Which of 8 crystals of space group P4_2/mmc has a volume per atom of 10.54 Å³, within 0.40 Å³? The volume per atom is calculated with PET-OMAD-S in UPET, one candidate at a time.

Already available for all candidates is the mean atomic mass:

```
candidate,mean atomic mass (u)
CuO,39.8
CuSe,71.3
CuS,47.8
LiO,11.5
PdS,69.2
AgPbAs,130.0
NiSe,68.8
PtS,113.6
```

Guide for crystals of space group P4_2/mmc, from earlier results: a higher mean atomic mass mostly comes with a larger volume per atom.

First: PdS, with a volume per atom of 18.35 Å³. Too high. Next comes LiO, with a lower mean atomic mass of 11.5 u, giving 10.58 Å³. This crystal is the one looked for, found after two runs.